Problem: which of the 10 crystals that contain aluminium has a formation energy of -0.3450 eV/atom, to within 0.0800 eV/atom? The formation energy is calculated with MACE-MPA-0 in MACE 0.3.16, one candidate at a time. For reference, earlier calculations provide the mean nearest-neighbour distance of every candidate:

| candidate | mean nearest-neighbour distance (Å) |
|---|---|
| Al3GaSe6 (R3) | 2.529 |
| Al3AsP2 (I-4m2) | 2.397 |
| AlBSb2 (R3m) | 2.388 |
| AlBiO3 (C2/m) | 1.985 |
| Al4GaSb5 (Imm2) | 2.686 |
| Sc2Al3GaN6 (C2/m) | 2.092 |
| ScAlGa2In4O12 (P1) | 1.962 |
| Al5Cu (C2/m) | 2.774 |
| ScAl4BN6 (P3m1) | 1.836 |
| Ta4Al11Ru (C222) | 2.674 |

Earlier results suggest that, for crystals that contain aluminium, a larger mean nearest-neighbour distance usually comes with a higher formation energy, so we choose accordingly.

First, Al3GaSe6: -0.6711 eV/atom.

Too low, so Ta4Al11Ru is tried next, with its larger mean nearest-neighbour distance of 2.674 Å. Result: -0.3373 eV/atom.

That matches the target within the tolerance, and the search is complete after two runs.